**Search over strain along [100] under uniaxial stress for a target band gap of Mg3ZnO4 (Imm2)**

The task is to find the strain along [100] under uniaxial stress at which the band gap of Mg3ZnO4 (Imm2) reaches 2.43 eV, within 0.01 eV. This is determined by calculations with PBE in VASP 6.6.1. Permitted settings for the runs: -2, -1, 0, +1 and +2 %.

At 0 %, the calculated value is 2.41 eV. Too low. With a single point the direction is undetermined, so +2 % is tried next and gives 2.37 eV. A straight line through the last two runs reaches the target at about -1.0 %. The nearest available setting is -1 %, which gives 2.43 eV. The result is within the tolerance, so no further runs are needed. Total: three runs.